We look for the pressure that gives Se2C (P4_2/mnm) a minimum direct gap of 1.827 eV, within 0.040 eV. Each run is an r2SCAN calculation in the unnamed code. The structures themselves were not relaxed here. That was done before, with HSE06+D3. Runs were possible at a fixed set of settings only. These were 0, 1, 2, 3 and 4 GPa.

The search begins at 3 GPa, with a result of 1.920 eV. That is too high. One run does not show which way to go, so we try 4 GPa. It gives 1.807 eV. This is close enough to the target of 1.827 eV. The search stops after two runs.